# The pressure at which HfWTe4 (P3m1) reaches a given density

Question: at which pressure does the density of HfWTe4 (P3m1) reach 9.17 g/cm³, within 0.06 g/cm³? Calculations with rev-vdW-DF2 in VASP 6.6.1 answer it. Only the following settings are available: 0, 2, 4 and 6 GPa.

At 0 GPa, the first run gives 8.75 g/cm³. Because pressure raises the density and the current value is too low, the next setting to try is 2 GPa. This yields 9.21 g/cm³. This lies within the tolerance. The search ends.